### Finding the right biaxial strain in the (001) plane for a target maximum zone-centre phonon frequency without LO shift of Si (diamond)

Using PBEsol in GPAW, we search for the biaxial strain in the (001) plane that gives Si (diamond) a maximum zone-centre phonon frequency without LO shift of 504 cm⁻¹, within a tolerance of 1 cm⁻¹. Calculations can be done at 0, +1, +2 and +3 % and at no other settings.

At 0 %, the first result is 509 cm⁻¹.

We started at the edge of the range and landed too high. From here the search can only go one way, so we try +1 %. This gives 504 cm⁻¹. That meets the target, so we stop after two runs.